For AlAgO2 (P6_3/mmc), which share of Al replaced by As gives a lattice parameter a of 2.936 Å? A result within 0.003 Å counts. We find out with HSE06 in the unnamed plane-wave code. Keep the available settings in mind. They are 0, 5.56, 12.5 and 25 %, and nothing in between.

Our first setting is 5.56 %. It gives 2.907 Å.

This is below the target. One point alone shows no direction, so we add a run at 12.5 %. It gives 2.934 Å. Target met: 12.5 % gives 2.934 Å. In total we made two runs.